The question is which of 15 films with (101) faces reaches an ionisation energy of 4.28 eV, within 0.10 eV. We answer it by calculating one candidate after the other with PBEsol in GPAW 26.7.0.

Earlier calculations give the following values of mean nearest-neighbour distance for the candidates.

```json
[
  {"candidate": "NaGaTe2(101)", "crystal structure": "I4/mcm", "film": "13.0 Å", "mean nearest-neighbour distance (Å)": 2.761},
  {"candidate": "BiSbTeO2(101)", "crystal structure": "–", "film": "8 Å, Sb at the surface", "mean nearest-neighbour distance (Å)": 2.302},
  {"candidate": "RbInTe2(101)", "crystal structure": "–", "film": "8 Å, Rb at the surface", "mean nearest-neighbour distance (Å)": 2.951},
  {"candidate": "RbK2In3Te6(101)", "crystal structure": "–", "film": "8 Å, K at the surface", "mean nearest-neighbour distance (Å)": 2.936},
  {"candidate": "BaZn2AsP(101)", "crystal structure": "–", "film": "8 Å, P at the surface", "mean nearest-neighbour distance (Å)": 2.573},
  {"candidate": "InTlTe2(101)", "crystal structure": "I4/mcm", "film": "8.1 Å", "mean nearest-neighbour distance (Å)": 2.879},
  {"candidate": "Bi2SeO2(101)", "crystal structure": "I4/mmm", "film": "7.4 Å", "mean nearest-neighbour distance (Å)": 2.309},
  {"candidate": "SiO2(101)", "crystal structure": "rutile", "film": "11.3 Å", "mean nearest-neighbour distance (Å)": 1.715},
  {"candidate": "GeO2(101)", "crystal structure": "rutile", "film": "9.7 Å", "mean nearest-neighbour distance (Å)": 1.829},
  {"candidate": "BaRu2As2(101)", "crystal structure": "I4/mmm", "film": "3.9 Å", "mean nearest-neighbour distance (Å)": 2.592},
  {"candidate": "PtS(101)", "crystal structure": "P4_2/mmc", "film": "12.1 Å", "mean nearest-neighbour distance (Å)": 2.275},
  {"candidate": "KInTe2(101)", "crystal structure": "I4/mcm", "film": "11.1 Å", "mean nearest-neighbour distance (Å)": 2.936},
  {"candidate": "InTe(101)", "crystal structure": "I4/mcm", "film": "8.1 Å", "mean nearest-neighbour distance (Å)": 2.864},
  {"candidate": "ZnGa2S4(101)", "crystal structure": "I-42m", "film": "9.3 Å", "mean nearest-neighbour distance (Å)": 2.241},
  {"candidate": "BiAsTeO2(101)", "crystal structure": "–", "film": "8 Å, As at the surface", "mean nearest-neighbour distance (Å)": 2.191}
]
```

For films with (101) faces, earlier results suggest that mean nearest-neighbour distance and ionisation energy mostly move in opposite directions. A candidate with a larger mean nearest-neighbour distance is therefore likely to have a lower ionisation energy, and we choose accordingly.

Our first candidate, BaZn2AsP(101), has an ionisation energy of 4.48 eV. Since we are above the target, we choose a crystal with a larger mean nearest-neighbour distance. BaRu2As2(101), at 2.592 Å, gives 4.31 eV. This crystal meets the requirement, which completes the search.